The goal is an electron affinity of 1.680 eV for AlN (rock salt), give or take 0.030 eV. The question is what thickness of a film with (001) faces gets there. We use rSCAN calculations in GPAW to find out. Before these calculations, the structures had been relaxed with r2SCAN. Runs were possible at a fixed set of settings only. These were 4, 6.1, 8.1 and 10.1 Å.

The search begins at 10.1 Å, with a result of 1.170 eV. A value that is too low at an end of the range leaves just one direction to go. So the search moves to 8.1 Å. This run gives 1.234 eV. This is closer, but not there yet. We push on to 6.1 Å and get 1.375 eV. We keep going the same way, to 4 Å. That gives 1.675 eV. This is close enough to the target of 1.680 eV. The search stops after four runs.